**Finding the biaxial strain in the (010) plane that gives In4SeS5 (C2) the density we want**

We want the biaxial strain in the (010) plane at which the density of In4SeS5 (C2) reaches 5.004 g/cm³, within 0.005 g/cm³, and we find it with SevenNet-0+D3(BJ) calculations in SevenNet. The runs are limited to 0, +0.8, +1.6 and +2.4 %, and nothing in between.

The first run, at 0 %, gives 5.100 g/cm³.

Right now we are too high. Here the physics helps: stretching a crystal usually lowers its density. That points us to +1.6 %, which gives 5.033 g/cm³.

A straight line through our last two results says about +2.29 %. We pick +2.4 %, the setting nearest to it, and get 5.001 g/cm³.

The run at +2.4 % gives 5.001 g/cm³, and that meets the target.